To find a density of 6.0 g/cm³, within 0.1 g/cm³, among 13 crystals that contain aluminium, we evaluate the candidates one at a time with MACE-MPA-0 in MACE 0.3.16.

Each candidate's mean atomic mass is known in advance, as the following table shows.

<table>
<tr><th>candidate</th><th>structure</th><th>mean atomic mass (u)</th></tr>
<tr><td>Sc3AlGaBN6</td><td>Cm</td><td>27.2</td></tr>
<tr><td>Mg6ScAl2GaO12</td><td>Pm</td><td>23.0</td></tr>
<tr><td>La2TiAlS6</td><td>P4/mmm</td><td>54.5</td></tr>
<tr><td>LaAl3Ag2</td><td>P6/mmm</td><td>72.6</td></tr>
<tr><td>YAl4Ga3N8</td><td>Cm</td><td>32.4</td></tr>
<tr><td>ZrAlCN</td><td>R3m</td><td>36.1</td></tr>
<tr><td>CaAl2Ge2</td><td>P-3m1</td><td>47.9</td></tr>
<tr><td>Al4CoPt</td><td>I422</td><td>60.3</td></tr>
<tr><td>ZrAlWC</td><td>P6_3mc</td><td>78.5</td></tr>
<tr><td>Al4CdCo</td><td>Pmma</td><td>46.5</td></tr>
<tr><td>Al5Ga2BN8</td><td>P3m1</td><td>24.8</td></tr>
<tr><td>LaScAlBiO6</td><td>I-4</td><td>51.6</td></tr>
<tr><td>LaAl2Ga5O12</td><td>R3</td><td>36.7</td></tr>
</table>

Earlier results for crystals that contain aluminium show that those with a higher mean atomic mass mostly have a higher density, and this guides the choice of the next candidate.

The first candidate is LaAl2Ga5O12, and its density is 5.8 g/cm³. Since the value is too low, the search moves to CaAl2Ge2, whose mean atomic mass is higher at 47.9 u. Its result is 3.6 g/cm³. For CaAl2Ge2, the value moves the wrong way despite its mean atomic mass, which shows the limits of the rule of thumb. The search continues. To raise the result, the next candidate is LaAl3Ag2, whose mean atomic mass of 72.6 u is higher. It gives 6.0 g/cm³. This meets the target of 6.0 g/cm³, so this crystal is the one sought.